We look for a Debye temperature of 563.68 K, within 10.00 K, among 11 crystals that contain tungsten. Each candidate gets its own MACE-MPA-0 calculation in MACE. The volume per atom of every candidate has been calculated before. These values appear in the table.

| candidate | structure | volume per atom (Å³) |
|---|---|---|
| VW2Mo3C6 | P3m1 | 10.1 |
| ZrWS4 | I-4 | 26.6 |
| Ru3W | Cu3Au type | 14.6 |
| Zr4W3MoSi8 | Pm | 15.9 |
| TaW2Mo3C6 | P3m1 | 10.5 |
| TiAl3Co3W | R-3m | 13.2 |
| RuWSi | half-Heusler | 16.7 |
| CoIrRuW | Pmmm | 13.6 |
| VW2Si6 | Immm | 13.3 |
| W2Si3Ge | I4_1md | 13.9 |
| Ta7WSi2C6 | Cm | 12.6 |

The choice is guided by earlier results. For crystals that contain tungsten, a larger volume per atom mostly means a lower Debye temperature.

The search begins with CoIrRuW. The result is 466.75 K.

Below target. We move to a smaller volume per atom and calculate VW2Mo3C6, at 10.1 Å³. This gives 646.12 K.

A linear estimate from the last two results points to a volume per atom of about 11.7 Å³. The closest candidate left is Ta7WSi2C6, with 12.6 Å³. Its result is 400.25 K.

A straight line through the two latest results hits the target at a volume per atom of roughly 10.9 Å³. The best match left is TaW2Mo3C6 with 10.5 Å³. Its value is 563.69 K.

This crystal meets the target. No further candidates are needed.